Which of 10 crystals of four elements has a band gap of 1.3 eV, to within 0.1 eV? To answer this, the band gap is calculated for one candidate at a time, with PBE+U in GPAW 26.7.0. Before these calculations, the structures were relaxed with r2SCAN.

The table below gives the mean atomic mass of each candidate, which is known in advance.

| candidate | mean atomic mass (u) |
|---|---|
| TaNbV2O10 (Pm) | 38.3 |
| CuH4Cl2O2 (C2/m) | 18.9 |
| ScTi2CuO6 (I-42m) | 30.0 |
| ScTi2AgO6 (I-42m) | 34.5 |
| MgH4Cl2O2 (C2/m) | 14.6 |
| GaCuSiO4 (Cc) | 32.2 |
| InCuSn2O6 (R3) | 51.2 |
| ScTi2AuO6 (I-42m) | 43.4 |
| CoH4Cl2O2 (C2/m) | 18.4 |
| InCuGe2O6 (R3) | 42.0 |

Since earlier results for crystals of four elements show the band gap mostly to be smaller when the mean atomic mass is higher, the candidates are chosen with this in mind. For the first candidate, MgH4Cl2O2, the band gap comes out at 5.5 eV. That is too high, so the next candidate is a crystal with a higher mean atomic mass: ScTi2AuO6, whose mean atomic mass is 43.4 u. It gives 0.7 eV. The last two results, taken on a straight line, point to a mean atomic mass of about 39.8 u. We therefore take TaNbV2O10, whose mean atomic mass of 38.3 u is nearest, and obtain 1.4 eV. This crystal is therefore the one we were looking for, and no further candidates need checking.